### Finding the biaxial strain in the (001) plane at which Si4GeC3 (P-43m) reaches a target density

The target for Si4GeC3 (P-43m) is a density of 3.72 g/cm³, within 0.01 g/cm³. The setting to find is the biaxial strain in the (001) plane, and PBE calculations in VASP 6.6.1 are used for it. The available settings are -3, -2, -1 and 0 %, and no others.

The first run, at 0 %, gives 3.57 g/cm³.

The value so far is too low. Since stretching a crystal usually lowers its density, the next setting to try is -1 %. It gives 3.61 g/cm³.

A straight line through the last two runs reaches the target at about -3.8 %. The nearest available setting is -3 %, which gives 3.71 g/cm³.

That is within the tolerance, so the search stops here.